For Ta3NbO10 (Amm2), we want the biaxial strain in the (001) plane that gives a minimum direct gap of 2.470 eV within 0.020 eV. Calculations with PBE in SIESTA settle this. Before these calculations, all structures had been relaxed with PBEsol. Keep in mind that runs can be done only at -1.6, -0.8, 0, +0.8 and +1.6 %.

The first run, at +0.8 %, gives 2.559 eV.

Too high so far, and with one point the direction is unknown. The run at -0.8 % gives 2.738 eV.

A straight line through the last two runs reaches the target at about +1.60 %. The nearest available setting is +1.6 %, which gives 2.472 eV.

That is close enough to the target of 2.470 eV, and the search stops.